**Search among crystals that contain iridium for a crystal with a given mean nearest-neighbour distance**

We search 16 crystals that contain iridium for a mean nearest-neighbour distance of 2.735 Å, within 0.030 Å, with one PET-OMat-S calculation in UPET 0.3.1 per candidate. The known mean atomic mass of the candidates is as follows:

```
candidate            mean atomic mass (u)
NbVIr2O8 (Pm)                          55
NiAgIr2 (P4/mmm)                      138
CaIr2As2 (I4/mmm)                     115
Mn2PdIr (P4/mmm)                      102
Ti4CoIr3Sb4 (P-43m)                   110
TiIr4Mo (F-43m)                       152
IrRuSi4 (P4/mmm)                       68
Co3Ir2Si10 (R-3m)                      56
GdIr3 (R-3m)                          183
NbPtIrMo5 (Pmm2)                      120
FeCuIr4Se8 (F-43m)                    109
Al3NiCuIr (Cmcm)                       66
Ni3IrSi4 (Cc)                          60
Co2Ir (Immm)                          103
NbIrRu2O8 (Cmm2)                       51
NiCu2Ir (P3m1)                         95
```

For crystals that contain iridium, earlier results indicate that the mean nearest-neighbour distance is mostly larger where the mean atomic mass is higher. This guides the choice.

Mn2PdIr comes first and gives 2.662 Å.

This is too low, so a crystal with a higher mean atomic mass follows: CaIr2As2 (115 u), which gives 2.638 Å.

Against the rule of thumb, CaIr2As2 moved the result away from the target. The mean atomic mass is evidently not the only factor, and the search goes on. Since the result is too low, we turn to a higher mean atomic mass and take NiAgIr2 (138 u). It gives 2.692 Å.

A straight line through the last two points gives a mean atomic mass of about 156 u. We take TiIr4Mo, whose mean atomic mass of 152 u is nearest among those left, and obtain 2.707 Å.

The search therefore ends here, with this crystal as the one sought.